The strain along [010] under uniaxial stress is varied until the density of TiAlW (Fmm2) equals 9.255 g/cm³ to within 0.007 g/cm³. Each run is a calculation with PBEsol in Quantum ESPRESSO. Runs can be carried out at -2.4, -1.6, -0.8 and 0 % only.

An initial calculation at 0 % yields 9.169 g/cm³.

With the value too low, the relation that stretching a crystal usually lowers its density determines the side on which to continue. The run at −1.6 % returns 9.240 g/cm³.

The direction of the last step was correct, though the target was not yet reached. A run at −2.4 %, further along, yields 9.275 g/cm³.

No available setting reproduces 9.255 g/cm³ within the tolerance. The neighbouring settings −2.4 % and −1.6 % bracket the target, and the better of them, −1.6 %, gives 9.240 g/cm³. A straight line through both results reaches the target at approximately −1.94 %.

The runs described above are listed below in the order in which they were performed.

\begin{tabular}{lr}
\hline
strain (\%) & density (g/cm³) \\
\hline
0 & 9.169 \\
-1.6 & 9.240 \\
-2.4 & 9.275 \\
\hline
\end{tabular}